Using the unnamed code with r2SCAN+D3(BJ), we calculate the basal-plane Drude plasma energy of 8 crystals of space group I4/mmm one by one until one comes to 8.52 eV, within 0.10 eV. Below is the Fermi velocity of each candidate, as obtained in earlier calculations.

| candidate | mean Fermi velocity (×10⁵ m/s) |
|---|---|
| AgAu3 | 12.9 |
| V2Al | 3.0 |
| Cu2AgPt | 9.5 |
| V2Sn | 3.4 |
| AgPd3 | 2.6 |
| V2Ga | 2.9 |
| Cu2AgAu | 11.8 |
| V2In | 3.8 |

The choice is guided by earlier results for crystals of space group I4/mmm: where the Fermi velocity is higher, the basal-plane Drude plasma energy is mostly higher as well. The first candidate is AgPd3, and its basal-plane Drude plasma energy comes out as 5.37 eV. This is too low, so the next candidate has a higher Fermi velocity: Cu2AgAu, with 11.8 ×10⁵ m/s. It gives 8.57 eV. This crystal falls within the tolerance and is therefore the match. The search took two runs.